Which of 11 crystals that contain yttrium has a band gap of 1.912 eV, within 0.080 eV? The band gap is calculated with LDA in FLEUR MaX-R8.1, one candidate at a time. The crystal structures were relaxed beforehand with PBEsol.

The table lists the known mean atomic mass of each candidate.

```
candidate	structure	mean atomic mass (u)
YScNi2Bi2	P-4m2	111.5
YPtBi	half-Heusler	164.3
Li4YTaO6	C2	32.8
YTaS2O2	R-3m	61.0
YAl2GaN4	P-42m	33.6
Y2ZnPdSn4	P4/mmm	103.1
YRu2Si2	I4/mmm	69.4
YTe	WC type	108.3
Y2AlInN4	P2/m	47.0
NaYO2	P6_3/mmc	36.0
YScAlGaN4	Cm	35.8
```

For crystals that contain yttrium, earlier results show mean atomic mass and band gap mostly moving in opposite directions. A higher mean atomic mass therefore points to a smaller band gap.

1. First calculated is YScAlGaN4: 1.202 eV.
2. This is too low, so the next candidate has a lower mean atomic mass: Li4YTaO6, at 32.8 u. It gives 3.936 eV.
3. Above the target. Next is YAl2GaN4, whose mean atomic mass is higher at 33.6 u, giving 1.860 eV.

This crystal is the one sought, and the search ends.